Which of these 9 crystals of space group Pnnm has a minimum direct gap of 2.54 eV, within 0.06 eV? We find out by running HSE06 in VASP on one candidate at a time. The structures we start from come out of an earlier relaxation with r2SCAN, not with the method used here. The mean atomic mass is known for each crystal, and we list it below:

```
candidate  mean atomic mass (u)
Cs2O                      93.94
SiC                       20.05
AlS                       29.52
InSe                      96.90
OsSb2                    144.58
FeS2                      39.99
InS                       73.44
GaS                       50.89
SiGe                      50.36
```

If we look at earlier results for crystals of space group Pnnm, a higher mean atomic mass mostly comes with a smaller minimum direct gap. We choose the next candidate with that in mind. We start with OsSb2, and its minimum direct gap comes out at 1.40 eV. That lands too low. We choose Cs2O, which has a lower mean atomic mass of 93.94 u, and get 2.24 eV. We take a linear estimate through the last two results: a mean atomic mass of about 75.85 u. The best match left is InS, at 73.44 u, which gives 2.55 eV. Here we find it: this is the crystal we are after.